We calculate the effective electron mass of 14 crystals of three elements one after the other with GLLB-SC in GPAW, until a value lies within 0.04 mₑ of 0.98 mₑ. All calculations used structures relaxed beforehand with PBEsol.

Values of minimum direct gap from earlier calculations are available for all candidates and are shown in the following table.

```
candidate                   minimum direct gap (eV)
CsCaBr3 (cubic perovskite)                      8.4
SiGe3O8 (Immm)                                  4.3
Al2CdTe4 (I-4)                                  2.9
TlBiI4 (Cmmm)                                   1.9
Cd2SeS (P-4m2)                                  1.8
NaSbF6 (Fm-3m)                                  9.3
ZnSn2F6 (Immm)                                  5.5
Rb2HgO2 (I4/mmm)                                4.7
AlBO3 (R-3c)                                   10.1
YScO3 (P3m1)                                    7.0
Mg3CdS4 (P-43m)                                 4.9
Mg3Br4F2 (I4/mmm)                               6.8
NaGaO2 (R-3m)                                   6.2
SiGeO4 (Cmmm)                                   5.4
```

The search draws on a trend seen earlier for crystals of three elements: a larger minimum direct gap mostly comes with a larger effective electron mass.

1. First, Mg3Br4F2 is calculated. Its effective electron mass is 0.44 mₑ.
2. Since the value is below the target, the next candidate has a larger minimum direct gap: AlBO3 at 10.1 eV, giving 1.18 mₑ.
3. From a straight line through the last two points, the target lies at a minimum direct gap of about 9.2 eV, so NaSbF6, the nearest remaining candidate at 9.3 eV, is next and gives 1.35 mₑ.
4. The result for NaSbF6 departs from the expected trend, which shows that the minimum direct gap is only a rough guide. The search proceeds. To bring the value down, YScO3 is chosen for its smaller minimum direct gap of 7.0 eV. It yields 1.00 mₑ.

This is the crystal the search was looking for.